The aim of this part of the work was to locate the strain along [010] under uniaxial stress for which the mean nearest-neighbour distance of TiSi (Pnma) equals 2.4956 Å within a tolerance of 0.0010 Å. The calculations were carried out with PBE in VASP 6.6.1. Since runs are possible only at -1.5, 0, +1.5 and +3 %, the answer is restricted to these values.

Starting at -1.5 %, we obtain 2.4784 Å.

It is known that stretching a crystal usually moves its atoms apart. As the current result was too low, this pointed to 0 % as the next setting, and the run there gave 2.4867 Å.

A straight line through the last two results reaches the target at about +1.6 %. The nearest available setting is +1.5 %, which gives 2.4955 Å.

This is close enough to the target of 2.4956 Å to fall within the tolerance, which ended the search.